The task is to find, among 16 crystals that contain titanium, one whose density of states near the Fermi level equals 1.19 states/eV per atom within 0.05 states/eV per atom. Each candidate is calculated in turn with VASP at the r2SCAN level.

Values of the mean nearest-neighbour distance are available for all candidates from earlier calculations. They are set out in the following table.

\begin{tabular}{lrr}
\hline
candidate & structure & mean nearest-neighbour distance (Å) \\
\hline
Hf2Ti4CN & P-3m1 & 2.348 \\
Ti2CuRu & P4/mmm & 2.653 \\
ZrTiW2Si4 & Pmm2 & 2.577 \\
Hf2TiCN2 & Imm2 & 2.209 \\
Ti2W3 & Fmmm & 2.732 \\
TiAu2 & I4/mmm & 2.810 \\
TiTaWC & P-6m2 & 2.324 \\
HfTiRu2N2 & Pm & 2.077 \\
Ti2CN & R-3m & 2.139 \\
ZrTi2Nb2N5 & R3m & 2.175 \\
TiWN2 & R-3m & 2.123 \\
TiV2 & cubic Laves & 2.652 \\
Ti3Hg & Cu3Au type & 2.916 \\
Ti3MoSi4 & Pmmm & 2.572 \\
ZrTi2N3 & Immm & 2.136 \\
Ti6InSn & Pm-3 & 2.692 \\
\hline
\end{tabular}

Among crystals that contain titanium, those with a larger mean nearest-neighbour distance have mostly been found to have a higher density of states near the Fermi level as well. The choice is guided accordingly.

Starting with Hf2TiCN2, the result is 0.31 states/eV per atom. Since the result is too low, a larger mean nearest-neighbour distance is required. The candidate ZrTiW2Si4 (2.577 Å) gives 0.42 states/eV per atom. Too low a value calls for a larger mean nearest-neighbour distance, and Ti3Hg, with 2.916 Å, is calculated next, yielding 1.21 states/eV per atom. This is the crystal that was sought, and the search ends after three runs.